### ZnGeAs2 (chalcopyrite): finding the uniaxial strain along x for a given pressure

Which uniaxial strain along x gives ZnGeAs2 (chalcopyrite) a pressure of −1.0 GPa, within 0.1 GPa? Runs with PBEsol in the unnamed code settle this. Restrict the search to +0.75, +1.5, +2.25 and +3 %, since these are the only settings at which runs can be carried out.

We start at +2.25 % and obtain −1.4 GPa.

The current result is too low. Given that stretching a crystal lowers the pressure in it, +1.5 % is the sensible next choice, and it yields −1.0 GPa. This is within the tolerance of the target, so the search ends here.